## Screening gold-doped crystals for a specified change in volume per atom

The change in volume per atom of 13 gold-doped crystals is calculated one candidate at a time, with PBEsol in VASP, until one reaches 4.75 % within 0.10 %.

Earlier calculations provide the distance to the site's neighbours listed below for each candidate.

```
candidate  crystal structure                                                                defect  mean distance to neighbours (Å)
Mg2SiGeO6                 R3                                            Au-doped, cell of 40 atoms                             2.26
Al                    I4/mmm                                            Au-doped, cell of 36 atoms                             2.84
Mg3Zn2O5                C2/m                                            Au-doped, cell of 30 atoms                             2.29
Ca2Mg3In                R-3m                                            Au-doped, cell of 24 atoms                             2.91
Cu                       fcc                                            Au-doped, cell of 27 atoms                             2.58
ScPdSb                  Imm2  Au-doped, +0.75% biaxial strain in the (110) plane, cell of 24 atoms                             2.79
Al3CoPtRu               P4mm                                            Au-doped, cell of 24 atoms                             2.79
Mg2ZnS3                P-3m1                                            Au-doped, cell of 24 atoms                             2.61
Co5NiS8                F-43m                                            Au-doped, cell of 56 atoms                             2.33
ZnCd3Te4               P-43m                                            Au-doped, cell of 32 atoms                             2.70
AlAg                    P3m1                                            Au-doped, cell of 32 atoms                             2.88
KNiF3       cubic perovskite                                            Au-doped, cell of 30 atoms                             2.25
TaAlFe2              Heusler                                            Au-doped, cell of 32 atoms                             2.64
```

The choice is guided by earlier results for gold-doped crystals: a larger distance to the site's neighbours usually comes with a smaller change in volume per atom. First candidate: Au-doped Co5NiS8. Its change in volume per atom comes out as 1.45 %. The value lies below the target, so Au-doped Mg2SiGeO6 is chosen for its smaller distance to the site's neighbours, 2.26 Å. It yields 2.79 %. The value falls short of the target, so the next candidate has a smaller distance to the site's neighbours. Au-doped KNiF3, at 2.25 Å, gives 4.80 %. That is close enough to the target, and this crystal is the one looked for.